**Data on crystals that contain rhenium: selection by density of states near the Fermi level**

Sought: a crystal among 11 crystals that contain rhenium whose density of states near the Fermi level is 0.65 states/eV per atom, within 0.02 states/eV per atom. The density of states near the Fermi level is obtained with rVV10 in VASP, for one candidate at a time.

For all candidates, the mean atomic mass is known beforehand. The values are listed below.

```
candidate  structure  mean atomic mass (u)
ReSbBr         P-6m2                129.29
Re2TeS3         P3m1                 99.37
TaReMoP3        Amm2                 92.67
ReAsBr         P-6m2                113.68
ReMoO6          Amm2                 47.27
CrReS4         P-6m2                 61.07
RePBr          P-6m2                 99.03
ReBrN          P-6m2                 93.37
ReSnSe2S2      P-3m1                 87.83
ReMoTe2S2       P3m1                100.25
ReMoSe3S        P3m1                 91.86
```

For crystals that contain rhenium, earlier results indicate that the mean atomic mass and the density of states near the Fermi level mostly rise together. Candidates were therefore chosen on this basis. The calculation for the first candidate, ReSbBr, yields 0.99 states/eV per atom. Since the value is too high, a candidate with a lower mean atomic mass is chosen. RePBr (99.03 u) gives 0.90 states/eV per atom. The last value lies above the target. Moving to a lower mean atomic mass, ReSnSe2S2 (87.83 u) is calculated, and 0.56 states/eV per atom is obtained. A straight line through the last two results puts the target at a mean atomic mass of about 90.79 u. Of the remaining candidates, ReMoSe3S comes closest with 91.86 u, and it gives 0.61 states/eV per atom. Since the value is too low, a candidate with a higher mean atomic mass is chosen. ReBrN (93.37 u) gives 0.65 states/eV per atom. The target of 0.65 states/eV per atom is matched within the tolerance by this crystal, and the search was closed after five runs.